## Matching a desired Young's modulus among crystals that contain carbon

Calculations with MACE-MPA-0 in MACE 0.3.16, one candidate at a time, are used to find which of 9 crystals that contain carbon has a Young's modulus of 280.58 GPa, allowing 9.00 GPa.

Each candidate's formation energy has been calculated before, and those values are collected below.

```
candidate    structure  formation energy (eV/atom)
TiNbCN            P4mm                     −1.0715
Ta2VMoC2          P3m1                     −0.4644
TiTaCN          P4/mmm                     −1.0944
Hf3Ta5C8          R-3m                     −0.8357
Co6PtRuC2       P4/mmm                      0.1591
TaVCN               Cm                     −0.5754
Zr3HfC2N2         Cmmm                     −1.4077
Zr5C2N3           R-3m                     −1.4461
Hf2Ta3Nb2C7       I4mm                     −0.7466
```

Earlier results for crystals that contain carbon offer a useful guide: among them, a higher formation energy mostly goes with a lower Young's modulus. That pattern shapes the choice of which candidate to try. For TaVCN, the first crystal tried, the result is 290.34 GPa. The value lies above the target. A higher formation energy is needed, and Ta2VMoC2, with −0.4644 eV/atom, gives 309.44 GPa. Ta2VMoC2 breaks the rule of thumb by moving away from the target, so more than the formation energy must be at work. The search continues nonetheless. Being too high, the result points towards a higher formation energy, so Co6PtRuC2 is tried next. Its formation energy is 0.1591 eV/atom, and it yields 279.23 GPa. Co6PtRuC2 meets the target with 279.23 GPa, after three runs.